**Biaxial strain in the (110) plane and the mean nearest-neighbour distance of TlPd3 (I4/mmm)**

The question addressed here is at which biaxial strain in the (110) plane the mean nearest-neighbour distance of TlPd3 (I4/mmm) comes to 2.814 Å within 0.001 Å. Calculations with PBEsol in VASP 6.6.1 provide the answer. Calculations are available only at the settings 0, +0.5, +1 and +1.5 %.

The search begins at 0 %, where the result is 2.803 Å. The value obtained so far is too low. Since stretching a crystal usually moves its atoms apart, the next run uses +0.5 %, which gives 2.808 Å. A straight line through the last two runs reaches the target at about +1.10 %. The nearest available setting is +1 %, which gives 2.814 Å. This satisfies the tolerance, which concludes the search.